## The transverse speed of sound of crystals that contain yttrium: locating a match

The task: find, among 10 crystals that contain yttrium, a crystal whose transverse speed of sound equals 2.79 km/s to within 0.07 km/s. r2SCAN calculations in the unnamed plane-wave code handle one candidate at a time.

For each candidate, the mean atomic mass is already known:

```
candidate	structure	mean atomic mass (u)
Y2HfGeO7	Cm	49.18
Y2InN3	P-3m1	55.78
Y3AlN4	R-3m	43.72
YSc2InAs4	I4/mmm	74.17
Y3Sc2InP6	P3m1	54.77
YTlO3	R32	68.26
La4Y2O9	R3	58.50
YBi	rock salt	148.94
YAgGe	P-62m	89.80
Y2Sc5InN8	P4/mmm	39.34
```

Earlier results for crystals that contain yttrium show that those with a higher mean atomic mass mostly have a lower transverse speed of sound. We use this to guide the choice.

1. Y3Sc2InP6 comes first. Its transverse speed of sound is 3.55 km/s.
2. The value lies above the target, so the next candidate has a higher mean atomic mass: YSc2InAs4 at 74.17 u, giving 2.95 km/s.
3. A linear estimate from the last two results suggests a mean atomic mass of roughly 79.34 u. The closest remaining candidate is YAgGe (89.80 u), which yields 2.80 km/s.

This meets the target 2.79 km/s, so this crystal is the one we look for. The search ends after three runs.